The question here is at which biaxial strain in the (001) plane the mean nearest-neighbour distance of VCoNiSi6 (I4mm) reaches 2.361 Å, within 0.001 Å. We'll answer it with PBE calculations in SIESTA 5.4.2. Keep in mind that the choices are 0, +1, +2 and +3 %. We can't do a run at any other setting.

At 0 %, the result is 2.351 Å. We know that stretching a crystal usually moves its atoms apart. With the current value too low, the sensible next step is +2 %, and that gives 2.357 Å. A linear estimate based on the last two runs says about +3.3 %. The nearest setting we have is +3 %, giving 2.361 Å. This result meets the target within the tolerance, and with three runs made, we're finished.